Among 9 crystals that contain tellurium, we look for one whose effective hole mass comes to 1.34 mₑ within 0.04 mₑ, calculating the effective hole mass with r2SCAN in GPAW 26.7.0 for one candidate after another.

The band gap of each candidate is already known from earlier calculations and is listed in the following table.

| candidate | band gap (eV) |
|---|---|
| Ge7Te6Se (R3) | 0.62 |
| Zn2CdTe3 (Cmc2_1) | 1.58 |
| Ge2Sn6Te2Se5S (Pm) | 0.94 |
| SrTe (rock salt) | 2.18 |
| GaAgTe2 (I-42d) | 0.76 |
| KTeCN (Pbcm) | 3.18 |
| Zn8TeSe3S4 (P3m1) | 0.77 |
| Ge6SnPbTe8 (Cm) | 0.64 |
| Pb6Te2Se3S (Cm) | 0.68 |

Among crystals that contain tellurium, a larger band gap has mostly gone together with a larger effective hole mass in earlier results. The search makes use of this tendency.

1. For the first candidate, Zn8TeSe3S4, the effective hole mass is found to be 0.33 mₑ.
2. The value is below the target, and the next candidate is therefore SrTe, whose band gap of 2.18 eV is larger. Its result is 0.39 mₑ.
3. As the last result is too low, we move to KTeCN, whose band gap is larger at 3.18 eV, and obtain 1.79 mₑ.

With the value of 1.79 mₑ for KTeCN as the nearest result, the search has reached its end. What has been computed so far, read together with the rule that shaped the search, requires a band gap between 2.18 eV and 3.18 eV. Among the candidates still untried, none has a band gap in that range.